**Finding the thickness of a film with (001) faces that gives Na2S (Pnma) a target electron affinity**

The electron affinity of Na2S (Pnma) depends on the thickness of a film with (001) faces. Which thickness of a film with (001) faces gives 1.41 eV, within 0.03 eV? PBEsol calculations in VASP are used to find out. Runs are available only at 4.2, 8.3, 12.5 and 16.6 Å.

The first run is at 16.6 Å. It gives 2.03 eV. The first run sat at an extreme setting and came out too high. That leaves settings on one side only. 12.5 Å is next. It gives 2.01 eV. The value moved the right way, not far enough. Going on to 8.3 Å gives 1.89 eV. Right direction, but not far enough. So the next run is at 4.2 Å. Result: 1.40 eV. This meets the target of 1.41 eV. No further runs.